Among 12 crystals of space group Pmc2_1, we want one whose mean nearest-neighbour distance is 2.72 Å, within 0.03 Å. The mean nearest-neighbour distance is calculated for each candidate in turn, with PET-MAD-S 1.6+D3(BJ) in UPET.

The table gives the mean atomic mass of each candidate, which is known in advance.

```
candidate  mean atomic mass (u)
ZnCdSeS                   72.21
CaF2                      26.02
Ga2PN                     46.11
GaInSbP                   84.32
Al2PN                     24.74
AlInP2                    50.94
SrF2                      41.87
H4SeCN2                   15.38
Mo2TeSe3                  92.74
Sb2SeSI2                 101.39
B2PN                      16.65
GaAlAs2                   61.64
```

For crystals of space group Pmc2_1, earlier results point to a trend: the mean atomic mass and the mean nearest-neighbour distance mostly rise together. So a higher mean atomic mass suggests a larger mean nearest-neighbour distance, and we pick accordingly.

1. Starting with B2PN, we get a mean nearest-neighbour distance of 1.70 Å.
2. Too low. Next is GaInSbP, whose mean atomic mass is higher at 84.32 u, and it gives 2.48 Å.
3. That is too low, so we move to a crystal with a higher mean atomic mass: Sb2SeSI2, at 101.39 u. It gives 2.74 Å.

This is the crystal we were looking for, so the search stops after three runs.